Target: a minimum direct gap of 1.95 eV for GaP (zinc blende), within 0.02 eV. Setting varied: biaxial strain in the (001) plane. Method: AM05 in VASP. The data set covers -2.4, -1.2, 0, +1.2 and +2.4 % and no other settings.

The search begins at +2.4 %, with a result of 1.48 eV. The first result, from an end setting, was too low. Settings on one side are all that is left. We try +1.2 % next. The result is 1.67 eV. The last step went the right way but not far enough. The next run is at 0 %, further on. It gives 1.87 eV. Moving further in the same direction, we run at -1.2 %. This gives 1.94 eV. The target is met within the tolerance. The search ends after four runs.